## Searching among crystals of space group Pmm2 for a chosen formation energy

The task is to find, among 10 crystals of space group Pmm2, one whose formation energy equals -2.645 eV/atom to within 0.080 eV/atom. Candidates are calculated one after another with PBE, using SIESTA.

Each candidate's mean atomic mass is known from the outset and appears in the table below.

| candidate | mean atomic mass (u) |
|---|---|
| TiV3O8 | 27.4 |
| SiSn2C | 69.4 |
| Ba2Ge2SO5 | 53.2 |
| WMoO6 | 47.0 |
| Ag3Hg3Sn2 | 145.3 |
| PtIrSi2 | 110.9 |
| Ta2CN | 97.0 |
| BaCaAsI | 94.8 |
| PdIrSi2 | 88.7 |
| Nb2CN | 53.0 |

For crystals of space group Pmm2, earlier work suggests a general tendency: where the mean atomic mass is higher, the formation energy is mostly higher as well. The search makes use of this. The search starts with PtIrSi2, which gives -0.568 eV/atom. Too high, then. Moving to a lower mean atomic mass leads to TiV3O8 (27.4 u), for which the calculation returns -2.603 eV/atom. That matches the target of -2.645 eV/atom, so this crystal is the one being looked for.